Which of 12 crystals of space group C222_1 has a minimum direct gap of 1.990 eV, within 0.100 eV? To answer this, candidates are calculated one after another using PBE in GPAW. Structural relaxation was carried out separately, with PBEsol, before the present calculations were run. The table below lists the known mean atomic mass of each candidate.

```
candidate	mean atomic mass (u)
Y3TaO7	50.9
Ga2InP3	57.9
CsCuBr3	87.2
BaTiO3	46.6
GeO2	34.9
Ga2InN3	49.4
Na2ZnSiO4	25.4
Ga2InAs3	79.8
CsCuI3	115.4
Na2ZnSnO4	36.8
Na2ZnPbO4	47.8
GaPO4	27.4
```

Earlier results for crystals of space group C222_1 show that those with a higher mean atomic mass mostly have a smaller minimum direct gap, and this guides the choice of candidates.

The first candidate is Ga2InAs3, whose minimum direct gap comes out at 0.170 eV.

With the value below the target, a candidate with a lower mean atomic mass is needed, and Ga2InN3 (49.4 u) gives 0.866 eV.

Since the result is below the target, GaPO4 is chosen next for its lower mean atomic mass of 27.4 u. Its result is 4.642 eV.

Drawing a straight line through the two latest results gives a mean atomic mass of about 42.9 u. BaTiO3, with 46.6 u, is the nearest of those remaining and gives 2.032 eV.

This crystal is therefore the one being looked for.